**Searching among crystals that contain zinc for a target shear modulus**

Among 12 crystals that contain zinc, we search for one with a shear modulus of 39.01 GPa within 0.90 GPa, calculating each candidate separately with PET-OMAD-S in UPET. The volume per atom of each candidate is known from earlier calculations and is listed in the table below.

\begin{tabular}{lr}
\hline
candidate & volume per atom (Å³) \\
\hline
Zn4Te3Se (P3m1) & 26.601 \\
Zn2HgTe2Se (P3m1) & 28.196 \\
ZnCd2Te3 (I-4m2) & 32.086 \\
Zn4HgTe2Se3 (R3m) & 25.685 \\
HgZnTe2 (P-4m2) & 31.156 \\
Zn2Cd4Se3S3 (P3m1) & 24.478 \\
Sc2ZnS4 (spinel) & 20.073 \\
MgZnSn2O6 (R3) & 11.385 \\
Zn2Hg2Te3Se (R3m) & 29.831 \\
ZnO (zinc blende) & 11.792 \\
ZnCd6Te6Se (Cm) & 32.385 \\
K4ZnBiAs (R3m) & 39.469 \\
\hline
\end{tabular}

The next candidate was chosen using a trend from earlier results for crystals that contain zinc: a larger volume per atom mostly goes with a lower shear modulus.

HgZnTe2 is calculated first, with a result of 16.50 GPa.

Because this is too low, we move to a smaller volume per atom and calculate Sc2ZnS4, whose volume per atom is 20.073 Å³. This gives 38.45 GPa.

The search stopped here, since this crystal gives the required value within the tolerance.